## In search of the right pressure: the maximum zone-centre phonon frequency without LO shift of ZnCu (CsCl type)

The aim here is to find the pressure at which ZnCu (CsCl type) attains a maximum zone-centre phonon frequency without LO shift of 232.15 cm⁻¹, to within 2.00 cm⁻¹. The answer comes from calculations with PET-OMAD-S, run in UPET 0.3.1. Calculations are available only at the following settings: 0, 2.5, 5, 7.5 and 10 GPa.

At 2.5 GPa, the starting point, the calculation returns 214.19 cm⁻¹.
The result is too low. To learn which way the value moves, a second calculation is made at 5 GPa, which returns 223.05 cm⁻¹.
The two latest results, joined by a straight line, suggest about 7.6 GPa. At 7.5 GPa, the closest available value, the calculation gives 231.40 cm⁻¹.
With this result inside the tolerance, the search is complete after three runs.